# Searching among crystals of space group P4/mmm for a given density of states near the Fermi level

In this exercise we look among 10 crystals of space group P4/mmm for one with a density of states near the Fermi level of 0.41 states/eV per atom, within 0.02 states/eV per atom. The density of states near the Fermi level is calculated for one candidate at a time with rSCAN in VASP. The crystal structures used here had been relaxed beforehand with PBE. To guide the choice, the table below lists the mean atomic mass of each candidate, which is already known.

```
candidate  mean atomic mass (u)
InAg                      111.3
Sc2TiAlO6                  26.1
BaAl2SnO6                  40.6
InCu                       89.2
WMoN2                      77.0
LiPdPt6                   160.5
InAu                      155.9
Hf2SN                     100.8
Mn2NiAg                    69.1
NbSn2SbO6                  54.8
```

We can guide the search with a trend seen in earlier results for crystals of space group P4/mmm: where the mean atomic mass is higher, the density of states near the Fermi level is mostly higher as well.

We start with InAg, whose density of states near the Fermi level comes out as 0.33 states/eV per atom.

That falls short of the target, so we move to InAu, which has a higher mean atomic mass of 155.9 u. The calculation gives 0.39 states/eV per atom.

This is the crystal we wanted, found after two runs.